This section describes how I searched for the biaxial strain in the (100) plane at which the volume per atom of Mg6ZnO7 (C2/m) equals 9.508 Å³ within 0.010 Å³, with calculations at the PBEsol level in VASP. Only -1, -0.5, 0, +0.5 and +1 % can be used as settings.

Starting at 0 %, I obtain 9.388 Å³. I found the value to be too low. As stretching a crystal usually gives it more volume, the next setting to try was +1 %, and it gave 9.534 Å³. Since the results at 0 % and +1 % bracket the target, the next run was at +0.5 %, between the two. It yields 9.460 Å³. I could not find a setting within the tolerance. The target of 9.508 Å³ falls between the results for the adjacent settings +0.5 % and +1 %. The nearest result is that of +1 %, 9.534 Å³. Linear interpolation between the two gives an estimate of about +0.82 % for the target.